### Selection among crystals that contain tellurium by volume per atom

Calculations with PBE+U in VASP 6.6.1, performed for one candidate at a time, were used to find which of 10 crystals that contain tellurium has a volume per atom of 14.48 Å³, within 0.80 Å³.

Known values of the mean atomic mass for all candidates are given in the following table.

```
candidate,structure,mean atomic mass (u)
RbGd2Ag3Te5,Cmcm,123.78
Co2Ag2TeO6,C2/m,50.65
EuAg2Te2,Pnma,124.58
LaVTeO6,Cc,45.94
Eu2TeS,P4/mmm,115.90
Cr3Te2O10,P-1,38.08
Ge2TeS,P4/mmm,76.23
Mn2NiTeO6,P2_1/c,39.22
Li2V3TeO8,P6_3mc,30.16
Ni2Te3O9,P6_3/m,46.01
```

The choice of the next candidate was based on earlier results for crystals that contain tellurium, in which a higher mean atomic mass mostly accompanies a larger volume per atom.

Starting with Li2V3TeO8, we obtain a volume per atom of 11.20 Å³. Being too low, the value calls for a higher mean atomic mass. For Ni2Te3O9, with 46.01 u, the result is 16.04 Å³. Following the linear estimate of about 40.90 u for the mean atomic mass, the next candidate was Mn2NiTeO6 (39.22 u), which yields 11.16 Å³. From the last two results, a straight line meets the target at a mean atomic mass of roughly 43.84 u. Among those left, LaVTeO6 is nearest with 45.94 u, and its result is 14.00 Å³. The search among crystals stopped here, with the sought crystal identified after four runs.